The question considered is which strain along [100] under uniaxial stress brings the volume per atom of W2Si3Ge (Amm2) to 13.642 Å³, with a tolerance of 0.020 Å³. It is answered by PET-OMAD-S calculations in UPET. The search is restricted to the computed settings, namely -2.4, -1.2, 0, +1.2 and +2.4 %.

The run at 0 %, the first of the series, gives 13.761 Å³. As stretching a crystal usually gives it more volume, and the value obtained so far was too high, the search continued with −2.4 %. The result was 13.534 Å³. From the last two points, a linear estimate puts the target at roughly −1.3 %. The nearest setting is −1.2 %, where the result is 13.646 Å³. The result is close enough to 13.642 Å³, so no further runs are needed. The search took three runs.